Crystals of space group C2/c screened for a wanted volume per atom

This section identifies which of 14 crystals of space group C2/c has a volume per atom of 13.4 Å³, within 0.8 Å³. We calculated candidates one by one with PET-OMat-S+D3(BJ) in UPET.

The known mean atomic mass of every candidate is listed below.

\begin{tabular}{lr}
\hline
candidate & mean atomic mass (u) \\
\hline
SbS2 & 62.0 \\
CBr4 & 66.3 \\
CI4 & 103.9 \\
CsGaS2 & 66.7 \\
SbO2 & 51.3 \\
MgSiO3 & 20.1 \\
CaSi2O5 & 22.0 \\
ZrCl4 & 46.6 \\
HfCl4 & 64.1 \\
Li2TiO3 & 18.3 \\
MgSe2O5 & 32.8 \\
Hg2P3Cl & 88.3 \\
HgO & 108.3 \\
TiCl4 & 37.9 \\
\hline
\end{tabular}

The choice of candidates followed a trend from earlier results for crystals of space group C2/c. In these, the mean atomic mass and the volume per atom mostly rise together.

For Li2TiO3, the first candidate, the volume per atom is 8.5 Å³. The value is too low. The next candidate, MgSe2O5, has a higher mean atomic mass of 32.8 u and gives 13.4 Å³. The result is within the tolerance, so the search ends with this crystal after two runs.